# Reaching a set volume per atom in Al5CoNi3Ru (Amm2) by varying the strain along [010] under uniaxial stress

I looked for the strain along [010] under uniaxial stress at which the volume per atom of Al5CoNi3Ru (Amm2) hits 12.197 Å³ (tolerance 0.020 Å³), using PBE in VASP. Runs are only available at -3, -1.5, 0, +1.5 and +3 %.

At +3 % the result is 12.542 Å³.
Stretching a crystal usually gives it more volume. With the current value too high, that points to +1.5 %, and the run there gives 12.443 Å³.
Correct direction, too small a step. Next run at 0 %: 12.351 Å³.
Drawing a straight line through the last two results gives about -2.5 %. At -3 %, the closest setting, the result is 12.204 Å³.
That meets the target of 12.197 Å³ within the tolerance, so no further runs are needed.

For reference, here are all the runs in the order they were made.

| strain (%) | volume per atom (Å³) |
|---|---|
| 3 | 12.542 |
| 1.5 | 12.443 |
| 0 | 12.351 |
| -3 | 12.204 |